At which biaxial strain in the (001) plane does GaInSbAs (Pmm2) reach a maximum zone-centre phonon frequency without LO shift of 218.7 cm⁻¹, within 0.6 cm⁻¹? This is determined by calculations with PBEsol in VASP. Calculations are available only at -1.5, -0.75, 0, +0.75 and +1.5 %.

The search starts at 0 %, which gives 221.5 cm⁻¹.

Too high. To find the direction, the next run is made at +0.75 %, giving 218.8 cm⁻¹.

That lies within the tolerance, so no further runs are made.